Our target is a band gap of 0.948 eV for GaIn3Se4 (single layer), with a tolerance of 0.030 eV. The setting we vary is the biaxial strain in its plane, and each run uses PBEsol in VASP. Calculations are available only at the following settings: 0, +1, +2 and +4 %.

Our first setting is 0 %. The result is 1.657 eV. With the first result too high and the first setting already at the edge of the range, there is only one direction left to search. Running +1 % next gives 1.484 eV. A linear estimate based on the last two runs points to about +4.1 %. At +4 %, the closest setting available, we obtain 0.965 eV. This meets the target: at +4 % the value is 0.965 eV. The search took three runs.